## Searching films that contain carbon for a chosen ionisation energy

To find an ionisation energy of 3.1 eV, within 0.2 eV, among 14 films that contain carbon, we evaluate the candidates one at a time with HSE06@PBE in GPAW 26.7.0. Before these calculations, the crystal structures had been relaxed with r2SCAN.

The following table reports the band gap of each candidate as known from earlier calculations.

| candidate | crystal structure | film | band gap (eV) |
|---|---|---|---|
| SrC2(110) | I4/mmm | 11.6 Å | 2.975 |
| GeSiC2(100) | P-4m2 | 11.0 Å, H-capped | 2.783 |
| Rb2PtC2(11-20) | P-3m1 | 5.5 Å | 1.222 |
| LiC(100) | Immm | 10.9 Å | 4.636 |
| Na5LiC6(010) | Imm2 | 12.1 Å | 4.657 |
| Ag2CO3(001) | P2_1/m | 4.9 Å | 2.897 |
| LiBC(11-20) | P6_3/mmc | 8.2 Å | 1.768 |
| K2PtC2(11-20) | P-3m1 | 10.4 Å | 1.450 |
| Rb2PdC2(11-20) | P-3m1 | 10.7 Å | 2.014 |
| SnC(110) | zinc blende | 9.0 Å, H-capped | 2.512 |
| Cs2PtC2(11-20) | P-3m1 | 11.5 Å | 1.563 |
| NaCNO(11-20) | R3m | 8.6 Å | 5.846 |
| HfSiC2(11-20) | P3m1 | 8.4 Å | 1.983 |
| K4HfCS6(010) | Imm2 | 17.0 Å | 2.719 |

For films that contain carbon, earlier results link a larger band gap to a higher ionisation energy in most cases, and the search relies on this link. The search starts with LiC(100), whose ionisation energy comes out at 6.9 eV. Since the value is too high, the search moves to K2PtC2(11-20), whose band gap is smaller at 1.450 eV. Its result is 3.0 eV. This crystal is the one the search looks for, so the search ends.